Search over the number of layers for a target electron affinity of PbSe (Cmcm)

This search looked for the number of layers that gave PbSe (Cmcm) an electron affinity of 3.07 eV, within 0.02 eV. The electron affinity was calculated with HSE06@PBE, using GPAW. The atomic positions and cell shapes came from an earlier relaxation with rev-vdW-DF2. The only settings at which runs could be carried out were 1, 2, 3 and 4 layers.

The first run, at 3 layers, gave 3.33 eV. The value was above the target. Since one run could not show the direction, a second run was made at 4 layers, which gave 3.40 eV.

The last step had moved the result away from the target, so the search turned to the other side. The run at 2 layers gave 3.23 eV. The direction was right but the step was too small. A run further on, at 1 layer, gave 3.06 eV. This was within the tolerance of the target, so the search ended.